To identify the strain along [110] under uniaxial stress giving a transverse strain of -0.39 % (tolerance 0.07 %) for Ti2TaNbRu4 (P4/mmm), we performed r2SCAN calculations in VASP 6.6.1 at several settings. Runs are available at -2, -1, +1 and +2 % and at no other settings.

Starting at -2 %, we obtain 0.68 %. Because a crystal that is stretched in one direction usually shrinks across it, a result that is too high points towards +1 %. The calculation at that setting gives -0.36 %. This lies within the tolerance, and the search ends here.